You wanted to know which of the 14 crystals that contain gadolinium has a maximum atomic spin moment of 6.87 μB, within 0.01 μB. Since the maximum atomic spin moment has to be calculated for one candidate at a time, I ran them one after another with PBE+U in VASP 6.6.1. For each candidate, the volume per atom is known from earlier calculations. Here they are:

```
candidate,volume per atom (Å³)
GdYMg2Ni8 (R3m),14.30
Gd2Ga7Fe (P4mm),19.16
Gd3Si2ClO8 (C2/c),13.65
Gd2Ti2S2O5 (I4/mmm),15.40
LiGd2RuO6 (P2_1/c),11.85
GdNi12B6 (R-3m),10.10
GdCuO2 (Ibam),14.14
Gd2Mn2Al (Cmce),21.39
Gd3CoGe2 (Pnma),23.20
GdFe12C6 (R-3m),9.45
Gd2Cu4SiGe3 (P4mm),17.07
Gd3YV4O16 (C222),14.16
GdFe6SiGe5 (Cmcm),14.06
Gd3Co2B6 (P6_3/m),14.20
```

For crystals that contain gadolinium, earlier results show the volume per atom and maximum atomic spin moment mostly rise together: where the volume per atom is larger, the maximum atomic spin moment is mostly larger as well. That guided the choice. To begin with I took Gd2Cu4SiGe3, which gave 6.91 μB. To bring the value down, the next candidate needed a smaller volume per atom, so I took Gd2Ti2S2O5 (15.40 Å³), which gave 6.86 μB. That makes this crystal the one being looked for, and the search stops here.